**Finding the biaxial strain in the (001) plane that sets the mean nearest-neighbour distance of CaTi4Cu3O12 (Im-3)**

We wish to know the biaxial strain in the (001) plane at which the mean nearest-neighbour distance of CaTi4Cu3O12 (Im-3) comes to 2.0151 Å, give or take 0.0008 Å. Calculations with PBE, carried out in VASP, will settle the question. Only the settings -0.75, 0, +0.75 and +1.5 % can be computed. Intermediate values are not available.

The opening run is made at 0 %, and it returns 2.0127 Å. As the current value is too low and stretching a crystal usually moves its atoms apart, the search moves to +1.5 %. This gives 2.0170 Å. The straight line through the last pair of points crosses the target at about +0.84 %, so the next run is at +0.75 %, the nearest setting. It yields 2.0151 Å. This lies within the tolerance, so we are finished after three runs.